Which of 9 crystals of space group I-4m2 has a band gap of 8.8 eV, within 0.2 eV? The band gap was calculated for one candidate at a time with HSE06@PBE in GPAW. The geometries were taken from an earlier relaxation performed with r2SCAN. The following table gives the previously known mean atomic mass for every candidate.

```
candidate   mean atomic mass (u)
KAlF4                       23.7
Zn3SeS2                     56.5
B3AsP2                      28.2
Ga2InP3                     57.9
ZrHfO4                      55.6
Zr2SiSnO8                   38.1
ZrHfSiSnO8                  45.4
NaLiBi2Te4                 119.8
SiGe2                       57.8
```

For crystals of space group I-4m2, earlier results indicate that the band gap is mostly smaller where the mean atomic mass is higher. The choice of candidates follows this tendency. Starting with Zr2SiSnO8, the result is 5.4 eV. The value lies below the target. KAlF4, whose mean atomic mass is lower at 23.7 u, is therefore calculated next and gives 8.9 eV. With 8.9 eV, KAlF4 reaches the target of 8.8 eV after two runs.